We look for a crystal among 8 crystals that contain lead with an effective electron mass of 0.481 mₑ. A result within 0.010 mₑ counts. Each candidate is calculated on its own with PBEsol in VASP. The table below lists the minimum direct gap of each candidate. These values come from earlier calculations.

\begin{tabular}{lr}
\hline
candidate & minimum direct gap (eV) \\
\hline
BaPb2As2O8 (P1) & 3.553 \\
Si7PbC8 (F-43m) & 1.502 \\
SrTiPb2O6 (P4mm) & 1.472 \\
Li2MgPbAsPO8 (P3) & 4.435 \\
PbZrO3 (Pnma) & 2.608 \\
Cs2Pb2BrCl5 (Cmmm) & 1.877 \\
ZnHgPbSe3 (P3m1) & 0.746 \\
Zr2SnPbO6 (Pmm2) & 1.729 \\
\hline
\end{tabular}

Among crystals that contain lead, a larger minimum direct gap mostly goes with a larger effective electron mass. This is known from earlier results. It guided my choice.

The search begins with Li2MgPbAsPO8. Its effective electron mass is 0.707 mₑ. This is too high. So we pick a crystal with a smaller minimum direct gap: PbZrO3, with 2.608 eV. It gives 0.384 mₑ. Fitting a straight line to the last two results, we expect the target at a minimum direct gap of about 3.157 eV. The best match left is BaPb2As2O8, with 3.553 eV. This gives 0.478 mₑ. This is within the tolerance of the target. So this is the crystal we were looking for.